This search seeks the strain along [001] under uniaxial stress for which AlGaIn2Sb4 (P-4m2) has a volume per atom of 32.06 Å³, with a tolerance of 0.02 Å³. Each run is an r2SCAN calculation performed in GPAW 26.7.0. Within this study, a crystal can be evaluated at 0, +1, +2 and +3 % only.

The search begins at +1 %, where the result is 31.95 Å³.

The result up to this point is too low. Given that stretching a crystal usually gives it more volume, the setting +2 % is examined next. It gives 32.06 Å³. The target of 32.06 Å³ is thereby met within the tolerance, and the search stops here.